Here the strain along [100] under uniaxial stress serves as the setting to be tuned. The goal is a volume per atom of 8.98 Å³ for SiGeO4 (Cmmm), within 0.01 Å³, as calculated with rigid-ion Morse in LAMMPS. Only the settings -2.4, -1.2, 0, +1.2 and +2.4 % are accessible in the calculations.

The initial setting is 0 %. It gives 8.87 Å³. It is known that stretching a crystal usually gives it more volume. With the current value too low, this fixes the side on which the next setting lies. The run at +1.2 % gave 8.92 Å³. Drawing a straight line through the last two points places the target near +2.6 %. At +2.4 %, the nearest setting, the result is 8.98 Å³. This value is within the tolerance. The search ends after three runs.